Candidates: 14 crystals that contain silicon. Target minimum direct gap: 0.53 eV, within 0.10 eV. Method: TPSS in VASP, one candidate at a time. All crystal structures come from an earlier relaxation with r2SCAN. Below, each candidate appears with its known mean atomic mass.

```
candidate	structure	mean atomic mass (u)
Si4PbC5	Cm	38.0
Si4Se7S	C2	58.1
Ru2SiGe	P2_1	75.7
ZrHfSi2O8	P2	37.8
HfSiO4	R-3m	45.1
Si3Sn2	C2/m	64.3
CdSi2SnO6	C2/c	38.3
SiGe5	I-4m2	65.2
TiSi2C3	P3m1	23.3
Si7Sn	P-4m2	39.4
ZrSiC2	P3m1	35.8
Mg4SiSnO8	P3m1	26.6
HfSi3S8	C2/m	43.3
HfSi3O8	C2/m	32.6
```

The choice is guided by earlier results for crystals that contain silicon. There, a higher mean atomic mass usually means a smaller minimum direct gap. The opening candidate, Mg4SiSnO8, yields 3.18 eV. Too high. Si4Se7S, with a higher mean atomic mass of 58.1 u, comes next. It yields 2.74 eV. The value lies above the target. A candidate with a higher mean atomic mass is needed. Ru2SiGe, at 75.7 u, gives 0.30 eV. The result is too low. Next is SiGe5, with a lower mean atomic mass (65.2 u). It gives 0.54 eV. SiGe5 gives 0.54 eV. This meets the target, after four runs.